Biaxial strain in the (010) plane required for a target effective hole mass in SnSiO4 (C2)

At which biaxial strain in the (010) plane does the effective hole mass of SnSiO4 (C2) come to 1.87 mₑ, within 0.02 mₑ? Calculations with PBE in GPAW 26.7.0 answer this. Calculations can be run only at the following settings: -1.2, 0, +1.2 and +2.4 %.

The first run, at +1.2 %, gives 1.93 mₑ. The result is too high. To see which way to move, a second run is made at +2.4 %, giving 1.88 mₑ. This is within the tolerance, so the search ends here after two runs.